Calculations with PBE in Quantum ESPRESSO 7.5, one candidate at a time, are used to find which of 8 crystals of space group Cmcm that contain oxygen has a net spin moment per atom of 0.74 μB, allowing 0.03 μB.

For every candidate, the volume per atom is known from previous calculations, as the following table shows.

```
candidate  volume per atom (Å³)
MgMn2O4                     9.8
FeSO4                      12.1
TiFeO3                      9.9
MgCr2O4                     9.6
CaIrO3                     11.6
BaCoSO                     19.3
Ca3Mn2O7                   11.4
MnSO4                      12.7
```

The choice is guided by a trend seen in earlier results for crystals of space group Cmcm that contain oxygen: those with a larger volume per atom mostly have a larger net spin moment per atom as well. First in line is MgMn2O4, with a calculated net spin moment per atom of 0.00 μB. That is too low, so the next candidate should have a larger volume per atom: BaCoSO, with 19.3 Å³. It gives 0.75 μB. This is within the tolerance of the target value, so this crystal is the answer.